The aim is to find, among 12 crystals that contain magnesium, a crystal with a formation energy of -1.9556 eV/atom, accepted within 0.0700 eV/atom. Each candidate is calculated separately with PBEsol, using VASP.

For all candidates, the mean atomic mass is available before the search begins. The values are as follows.

```
candidate,structure,mean atomic mass (u)
Mg3SbP,P3m1,45
Mg2Zn3O5,I-4m2,32
MgZn3Hg2Se6,Cc,91
Mg2Zn3SeS4,I-4m2,45
MgMoPb2O6,I4/m,63
Mg2HgTe2S,P3m1,89
Mg3Zn2S5,C2/m,36
Mg3ZnO4,P-6m2,25
Mg3ZnCd2Se6,P1,70
MgAs3P,Pc,56
CeLuMgGe2,Cmmm,97
MgMoO3,Cmcm,34
```

Earlier results for crystals that contain magnesium show that those with a higher mean atomic mass mostly have a higher formation energy. The next candidate is chosen with this in mind.

For the first candidate, CeLuMgGe2, the calculation gives -0.6921 eV/atom.

The result is above the target. The search therefore moves to a crystal with a lower mean atomic mass, MgAs3P (56 u), which gives -0.2038 eV/atom.

The calculation for MgAs3P did not follow the rule of thumb and moved away from the target. This means the mean atomic mass does not account for everything, and further candidates are tried. To bring the value down, the next candidate should have a lower mean atomic mass. The choice is Mg3ZnO4, at 25 u, which gives -2.4282 eV/atom.

The last two results, joined by a straight line, meet the target at a mean atomic mass of about 32 u. Of the remaining crystals, Mg2Zn3O5 (32 u) is closest. It gives -1.9631 eV/atom.

This value matches -1.9556 eV/atom within the tolerance, so this crystal is the one that was looked for.